The goal is to find the pressure that gives MgO (rock salt) a bulk modulus of 181.64 GPa, within 2.00 GPa. Calculations with PBEsol in Quantum ESPRESSO are used for this. The set of possible settings is 0, 3, 6 and 9 GPa, and no others can be run.

The search begins at 0 GPa. Here the result is 157.57 GPa. The first result, taken at the outermost setting, was under the target. The search can only move one way from there, so 6 GPa followed, giving 181.76 GPa. The target of 181.64 GPa is met within the tolerance. The search took two runs. Between the runs, an interpolation puts exactly 181.64 GPa at about 5.97 GPa.